Locating the strain along [0001] under uniaxial stress at which VGaC2 (P3m1) attains a given volume per atom

Using MACE with MACE-MPA-0+D3(BJ), we determine the strain along [0001] under uniaxial stress at which the volume per atom of VGaC2 (P3m1) comes to 11.61 Å³, allowing a tolerance of 0.01 Å³. Runs are limited to -2.25, -1.5, -0.75 and 0 %, and no intermediate settings are available.

We begin at 0 %, which gives 11.73 Å³. Physically, stretching a crystal usually gives it more volume. As the value so far is too high, the next run was made with -1.5 %, which yields 11.65 Å³. Drawing a straight line through the two most recent points gives about -2.25 % for the target. The closest setting we can use is -2.25 %, and it yields 11.61 Å³. This agrees with the target of 11.61 Å³ within the tolerance, and the search ends after three runs.